Goal: a minimum direct gap of 3.239 eV for Li4ZrTiSi2O10 (P4mm), within 0.030 eV, by adjusting the biaxial strain in the (001) plane. Calculations: PBEsol, VASP. Runs are possible at -2.4, -1.2, 0, +1.2 and +2.4 % and at no other settings.

I began with 0 % and got 3.509 eV. The value is above the target. To see which direction lowers it, I ran -2.4 % next and got 3.761 eV.

The linear estimate from the last two points is about +2.6 %. I ran the closest available setting, +2.4 %, and got 3.236 eV. That is within the tolerance, so the search ends here.